**Setting the in-plane stress of NbO2 (I4_1/amd) through the choice of biaxial strain in the (001) plane**

At which biaxial strain in the (001) plane does the in-plane stress of NbO2 (I4_1/amd) reach 10.8 GPa, within 2.0 GPa? PBEsol calculations in VASP answer this. You can run the calculation at -3, -1.5, +1.5 and +3 %, but at no other setting.

At −3 %, the first result is −27.0 GPa. So far the result is too low, and more stretching needs more tensile stress. The search therefore moves to +1.5 % and obtains 9.9 GPa. That meets the target 10.8 GPa within the tolerance. Search complete after two runs.